Target: a volume per atom of 10.64 Å³ for NbMo3C2N2 (P3m1), within 0.03 Å³, reached by adjusting the biaxial strain in the (0001) plane. Method: r2SCAN, in VASP 6.6.1. We can perform runs at 0, +1.2, +2.4 and +3.6 %, but at no other settings.

A first calculation at 0 % returns 10.46 Å³. The present result is too low, and stretching a crystal usually gives it more volume. This points to +1.2 % as the next setting. There the value comes out at 10.65 Å³. The result lies close enough to the target of 10.64 Å³, and the search stops after two runs.